We look for the pressure that brings the band gap of BaSe (rock salt) to 1.70 eV within 0.01 eV, calculating with PBEsol in VASP 6.6.1. The possible settings for a run are limited to 0, 1.5, 3 and 6 GPa, so the answer has to be found among these values.

We begin at 0 GPa, which yields 1.84 eV.
The value obtained at the extreme setting used first is too high. This leaves only the settings on one side to be examined, beginning with 3 GPa, for which the calculation gives 1.71 eV.
That is within the tolerance, and no further run is needed.